Which of 8 films that contain gallium has a work function of 4.840 eV, within 0.030 eV? The work function is calculated with PBEsol in VASP for one candidate at a time.

Earlier calculations provide the mean nearest-neighbour distance for every candidate, as collected in the following table.

```
candidate,crystal structure,film,mean nearest-neighbour distance (Å)
AlGaSbP(11-20),R3m,6.1 Å,2.420
AlGa2Pt2(0001),–,"10 Å, Al at the surface",2.562
Ga2InSb2P(010),Imm2,6.4 Å,2.565
AlGaAu(110),P4mm,10.8 Å,2.576
Ga3Bi2P(110),–,"13 Å, P at the surface",2.564
LaGaSb2(110),C222_1,8.5 Å,2.852
V4GaS8(001),F-43m,14.4 Å,2.268
GaIn2(010),Fmmm,9.5 Å,3.022
```

Earlier results for films that contain gallium show that those with a larger mean nearest-neighbour distance mostly have a smaller work function, which guides the choice among these candidates.

Calculated first, AlGa2Pt2(0001) gives 4.165 eV.

Too low a result calls for a smaller mean nearest-neighbour distance, and V4GaS8(001), with 2.268 Å, gives 5.251 eV.

Taking a straight line through the last two results, a mean nearest-neighbour distance of about 2.379 Å should meet the target. This makes AlGaSbP(11-20), at 2.420 Å, the next choice, and it gives 4.783 eV.

Taken together, the results so far and the rule guiding the search place the sought crystal at a mean nearest-neighbour distance between 2.268 Å and 2.420 Å. None of the candidates not yet computed falls in that range, so the search closes after three runs without a match. The nearest value came from AlGaSbP(11-20), at 4.783 eV.